Finding the biaxial strain in the (11-20) plane that gives Y2O3 (P-3m1) a chosen minimum direct gap

This section follows a search for the biaxial strain in the (11-20) plane at which the minimum direct gap of Y2O3 (P-3m1) equals 5.76 eV within 0.02 eV, using G0W0@PBEsol in VASP 6.6.1. The crystal structures used here had been relaxed beforehand with PBEsol. We cannot choose the setting freely, because runs are possible only at 0, +1, +2 and +3 %.

Our first run is at 0 %. It gives 6.15 eV. Since the first run, made at the end of the range, gave a value that was too high, every setting that could lower it lies on the same side. We take +2 % next and find 5.92 eV.

A linear estimate based on the last two runs places the target at roughly +3.4 %. At +3 %, the closest setting we can use, the result is 5.76 eV. The result therefore meets the target of 5.76 eV within the tolerance, and we end the search.